Here 9 crystals of space group Fm-3m are searched for a mean nearest-neighbour distance of 1.9008 Å, within 0.0300 Å, with one candidate at a time calculated by PBEsol in VASP 6.6.1. For every candidate the mean atomic mass is already known, as listed below.

```
candidate,mean atomic mass (u)
Mg2HfTiO6,37.10
Rb2NaYCl6,49.55
Ca2RuH6,20.81
NaLaTi2O6,35.36
CuHg3,166.33
Mg2ZrTiO6,28.37
Pr2TiZnO6,49.11
K2NaAlF6,24.22
Ni7Sb,66.58
```

Since earlier results for crystals of space group Fm-3m show a higher mean atomic mass mostly going with a larger mean nearest-neighbour distance, the candidates are chosen accordingly. The first candidate is Mg2ZrTiO6, and its mean nearest-neighbour distance comes out as 2.0959 Å. With the result above the target, Ca2RuH6 is chosen for its lower mean atomic mass of 20.81 u. It gives 1.8861 Å. Since this is within the tolerance of the target value, this crystal is the one that was looked for, found after two runs.